At which pressure does the minimum direct gap of Hf3Si3N8 (C2) reach 2.160 eV, within 0.007 eV? We answer this with r2SCAN calculations in GPAW. Calculations exist for 0, 5, 10 and 20 GPa and for no other settings.

The first run, at 0 GPa, gives 2.244 eV. After a first run at the end of the range that came out too high, only one direction is left. 5 GPa gives 2.201 eV. A straight line through the last two runs reaches the target near 9.8 GPa. The closest available setting is 10 GPa, which gives 2.160 eV. The target is met at 10 GPa, with 2.160 eV, after three runs.